## Search for a target density among crystals that contain iron

The aim is to find which of 12 crystals that contain iron has a density of 8.81 g/cm³, within 0.30 g/cm³. The density is calculated for one candidate at a time with EAM in LAMMPS. The table below lists each candidate together with its mean atomic mass, which is already known.

| candidate | structure | mean atomic mass (u) |
|---|---|---|
| Fe3Co3Ni3Pd2Pt | Pm | 77.36 |
| Fe3Co4Pt | P4/mmm | 74.79 |
| Fe7NiPt8 | Cmmm | 125.64 |
| FePd3 | Pmmm | 93.78 |
| FePd9 | P-6m2 | 101.36 |
| Fe6CoPt5 | P4/mmm | 114.12 |
| FeNiPdPt | R3m | 104.01 |
| Fe2Co7Pt | P3m1 | 71.93 |
| FeNi2Pd | R3m | 69.91 |
| Fe2CoCu3Pt2 | Pmm2 | 93.93 |
| TiFe2 | P6_3/mmc | 53.19 |
| Fe2Co2Ni3 | I4mm | 57.95 |

Among crystals that contain iron, earlier calculations indicate that those with a higher mean atomic mass generally also have a higher density, and the selection was made on this basis.

The search begins with TiFe2, which gives 6.66 g/cm³. To raise the result, a candidate with a higher mean atomic mass is selected: Fe2Co7Pt (71.93 u), giving 10.34 g/cm³. A linear estimate based on the two most recent results suggests a mean atomic mass near 64.14 u. Calculated next is FeNi2Pd, the nearest remaining at 69.91 u, giving 9.48 g/cm³. This result is too high, so a crystal with a lower mean atomic mass is taken next: Fe2Co2Ni3, with 57.95 u. It gives 8.61 g/cm³. As the result lies within the tolerance, the search ended with this crystal.